At which thickness of a hydrogen-capped film with (110) faces does the band gap of SiGe (zinc blende) reach 1.560 eV, to within 0.050 eV? Calculations with PBE in VASP can answer that. Here the choice is restricted: a run can be set up at 4, 6, 7.9 and 9.9 Å, but nowhere else.

A first calculation is made at 7.9 Å. It returns 1.276 eV. With the value too low and no direction yet known, the next calculation goes to 4 Å. It returns 2.157 eV. The runs at 4 Å and 7.9 Å enclose the target, so the search moves to 6 Å, between them, where the value is 1.554 eV. This lands close enough to the target of 1.560 eV, and the search stops there.